## Screening crystals that contain magnesium by density

Among 9 crystals that contain magnesium, we search for a density of 5.04 g/cm³, with a tolerance of 0.10 g/cm³. The density is calculated for one candidate after another, with MACE-MPA-0 in MACE. The table below gives the known mean atomic mass of every candidate.

```
candidate   structure  mean atomic mass (u)
MgZn4CdS6          C2                    49
Mg3Cd2O5         Immm                    38
Mg3HgSe2S2       Amm2                    62
MgHfO3           Cmce                    50
MgPb4Se4S        I4mm                   120
MgNiPCl         I-4m2                    37
MgTiO3           C2/c                    24
MgCd2SnO4        P3m1                    54
MgSiP2           P3m1                    29
```

Earlier results for crystals that contain magnesium show a trend. Those with a higher mean atomic mass mostly have a higher density. I used this to choose the next candidate.

First we calculate MgNiPCl. It gives 3.38 g/cm³. Since the result is too low, we look for a higher mean atomic mass. Mg3HgSe2S2 has 62 u. Its result is 3.92 g/cm³. We draw a straight line through the last two results. It meets the target at a mean atomic mass of about 114 u. The nearest remaining crystal is MgPb4Se4S (120 u). Its result is 7.07 g/cm³. The closest result was Mg3HgSe2S2's, at 3.92 g/cm³. It is still outside the range where the wanted crystal should be. That range is 62 u to 120 u for the mean atomic mass, based on the results so far and the search rule. No untried candidate falls inside it, so the search ends here.